### Finding a crystal with a given transverse speed of sound among crystals of space group Pmmm

Which of 9 crystals of space group Pmmm has a transverse speed of sound of 3.16 km/s, within 0.08 km/s? To find out, we calculate the transverse speed of sound with MACE-MPA-0 in MACE 0.3.16 for one candidate after another.

Each candidate's mean atomic mass is known in advance and appears in the table below.

| candidate | mean atomic mass (u) |
|---|---|
| Fe2CoNi2Pt3 | 109.16 |
| Ti2TaNbO8 | 41.47 |
| Sr2MnAlO5F | 35.62 |
| Hf2GaPt | 155.45 |
| FeCoPt2 | 126.23 |
| Ta2AgAu | 166.69 |
| Sc2ZrAs2SeS | 63.14 |
| Y2InN3 | 55.78 |
| MnFe2Ni2Pt3 | 108.66 |

For crystals of space group Pmmm, earlier results suggest that a higher mean atomic mass usually comes with a lower transverse speed of sound, and the search follows this.

The first candidate is Fe2CoNi2Pt3, whose transverse speed of sound comes out at 2.70 km/s. Since the value falls short of the target, Sc2ZrAs2SeS was taken next because of its lower mean atomic mass of 63.14 u. The result is 3.14 km/s. The search therefore ends with this crystal.